Using PBEsol in CP2K 2026.2, we compute the density of states near the Fermi level of 11 films that contain germanium one by one until a candidate reaches 0.35 states/eV per atom within 0.01 states/eV per atom.

Earlier calculations provide the mean nearest-neighbour distance of each candidate, listed in the following table.

\begin{tabular}{lrrr}
\hline
candidate & crystal structure & film & mean nearest-neighbour distance (Å) \\
\hline
PtGe2(010) & Pnnm & 9.3 Å & 2.500 \\
Ir3Ge2Pb(001) & – & 9 Å, Pb at the surface & 2.510 \\
YGe(010) & Cmcm & 10.8 Å & 2.846 \\
Cu2GeSe2S(010) & Imm2 & 11.5 Å & 2.285 \\
PdGe(001) & Pnma & 6.3 Å & 2.494 \\
Si3Ge4Sn2C(010) & Imm2 & 7.9 Å & 2.344 \\
Pd2SiGe(100) & Pmn2\_1 & 5.2 Å & 2.425 \\
Ge2Sn3Sb5(100) & – & 15 Å, Ge at the surface & 2.968 \\
Si2GeC(11-20) & R3m & 6.8 Å & 2.013 \\
Ru2SiGe(100) & Pmn2\_1 & 8.9 Å & 2.407 \\
TaGe2(0001) & – & 9 Å, Ta at the surface & 2.614 \\
\hline
\end{tabular}

In earlier results for films that contain germanium, crystals with a larger mean nearest-neighbour distance mostly show a higher density of states near the Fermi level. The search relies on this trend. The search begins with PtGe2(010), which yields 0.60 states/eV per atom. The result lies above the target, which points to Si2GeC(11-20) with its smaller mean nearest-neighbour distance of 2.013 Å. It yields 0.34 states/eV per atom. The crystal thus meets the target of 0.35 states/eV per atom, and no further candidate is needed.